The biaxial strain in the (001) plane giving In7As3P4 (Cm) a volume per atom of 26.8 Å³ (within 0.1 Å³) is sought. Each run uses PBEsol in GPAW 26.7.0. Runs are available only at -1.2, 0, +1.2 and +2.4 %.

Start at +2.4 %. Result: 27.3 Å³. Because stretching a crystal usually gives it more volume, a value that is too high calls for a step toward +1.2 %. Run at +1.2 %: 26.8 Å³. The result is close enough to 26.8 Å³. Search ends.